At what pressure does the Fermi velocity of CdPbSe2 (P4mm) reach 5.3 ×10⁵ m/s, within 0.1 ×10⁵ m/s? Calculations with rev-vdW-DF2 in VASP 6.6.1 answer this. Runs are possible only at 0, 1, 2 and 4 GPa.

A first calculation at 2 GPa gives 4.1 ×10⁵ m/s. This is too low. With a single run the direction is unknown, so we test 4 GPa and get 3.8 ×10⁵ m/s. That step made the result worse. Going the other way, to 0 GPa, gives 5.4 ×10⁵ m/s. Close enough to the target of 5.3 ×10⁵ m/s. The search ends after three runs.